# Share of As replaced by P and the Debye temperature of GaAs (zinc blende)

The task is to find the share of As replaced by P that brings the Debye temperature of GaAs (zinc blende) to 342.9 K. A deviation of up to 4.0 K is accepted. We use GFN1-xTB in tblite. Only the settings 0, 25, 50 and 75 % are available for runs.

The first run, at 50 %, gives 315.8 K.
The value is too low. A single run gives no direction, so we try 25 %. The result is 289.6 K.
A linear estimate from the last two runs points to about 76 %. We run the closest setting, 75 %, and get 341.2 K.
This is within the tolerance, and the search ends.